**Searching crystals that contain zinc for a target lattice thermal conductivity at 300 K**

To identify which of 12 crystals that contain zinc has a lattice thermal conductivity at 300 K of 5.6 W/(m K) within 0.7 W/(m K), we calculate the candidates one at a time with PBEsol in the unnamed code. Each candidate's mean atomic mass, known in advance, appears in the table below.

| candidate | mean atomic mass (u) |
|---|---|
| MgZn2O3 (Cmc2_1) | 34 |
| ZnGaAgSe3 (Cm) | 80 |
| ZnCd5Te4Se2 (P3m1) | 108 |
| Zn3TeS2 (P3m1) | 65 |
| ZnCdHgTe3 (Imm2) | 127 |
| Zn2CdS3 (Imm2) | 57 |
| ZnCd2Te3 (Imm2) | 112 |
| Zn2GaCuS4 (I-42m) | 49 |
| ZnCu2GeTe4 (I-42m) | 97 |
| MgZn4S5 (I-4m2) | 45 |
| MgZnCd2O4 (Amm2) | 47 |
| Zn4S3O (P6_3mc) | 47 |

For crystals that contain zinc, earlier results link a higher mean atomic mass to a lower lattice thermal conductivity at 300 K in most cases, which directs the search.

The search begins with ZnCu2GeTe4, which yields 10.5 W/(m K). Being above the target, this points to a crystal with a higher mean atomic mass, and ZnCd2Te3, at 112 u, yields 5.4 W/(m K). This crystal therefore matches the target of 5.6 W/(m K), and the search stops after two runs.